**Crystals that contain iron screened for density of states near the Fermi level**

We calculate the density of states near the Fermi level of 8 crystals that contain iron one after the other with PBEsol in VASP 6.6.1, until a value lies within 0.030 states/eV per atom of 0.407 states/eV per atom. All calculations used structures relaxed beforehand with PBE. The following table gives the known mean atomic mass of every candidate.

| candidate | mean atomic mass (u) |
|---|---|
| SrFeO2 (P4/mmm) | 43.87 |
| FeCo3Ni3Pd (P4mm) | 64.39 |
| FeNiB2 (Amm2) | 34.04 |
| SrFeC2N (P4/mmm) | 36.30 |
| AlFe (CsCl type) | 41.41 |
| MnFe3Co2 (Cmmm) | 56.72 |
| Fe3Ni2 (R-3m) | 56.98 |
| Fe3Co2Pt (Cmmm) | 80.08 |

For crystals that contain iron, earlier results indicate that the density of states near the Fermi level is mostly higher where the mean atomic mass is higher. The choice of candidates follows this trend.

For SrFeO2, the first candidate, the density of states near the Fermi level comes out at 0.485 states/eV per atom. Too high. Next is AlFe, whose mean atomic mass is lower at 41.41 u. Result: 1.122 states/eV per atom. Against expectation, AlFe moves the result away from the target. The mean atomic mass is therefore not the only factor, and further candidates follow. Since the value is above the target, the next candidate has a lower mean atomic mass: FeNiB2 at 34.04 u, giving 0.420 states/eV per atom. This crystal meets the target of 0.407 states/eV per atom, and the search stops here.